### Selecting from crystals that contain hafnium by transverse speed of sound

Among 13 crystals that contain hafnium, one with a transverse speed of sound within 0.09 km/s of 3.06 km/s is sought. Calculations with PET-OMat-S in UPET 0.3.1 are run for one candidate at a time. Known values of mean atomic mass for all candidates are listed here.

```
candidate      structure  mean atomic mass (u)
HfNiRuSi2          I-4m2                  78.9
SrHfN2              R-3m                  73.5
HfTiNb2Si4            Pm                  65.6
Hf8Al3Ge            P422                 131.8
HfAlAu      half-Heusler                 134.1
Hf4Si3Ge            P2/m                 108.9
ZrHf5N8             R-3m                  78.3
KHf2FeO6            Amm2                  54.8
Hf3VO8              Cmmm                  59.5
HfTaB4              Immm                  67.1
Hf2Nb4C3            C2/m                  85.0
Hf3WO8             P-4m2                  70.6
HfTi2VN4            P2/m                  47.6
```

Among crystals that contain hafnium, a higher mean atomic mass has mostly gone with a lower transverse speed of sound in earlier results, and the search uses this as a guide. Starting with SrHfN2, the calculation gives 3.61 km/s. Since the value is above the target, a candidate with a higher mean atomic mass is chosen: Hf2Nb4C3, at 85.0 u. Its result is 2.63 km/s. A linear estimate from the last two results gives a mean atomic mass of about 80.0 u. With 78.9 u, HfNiRuSi2 is the closest of the remaining crystals, and it yields 3.00 km/s. The search ends here, since this crystal meets the target of 3.06 km/s.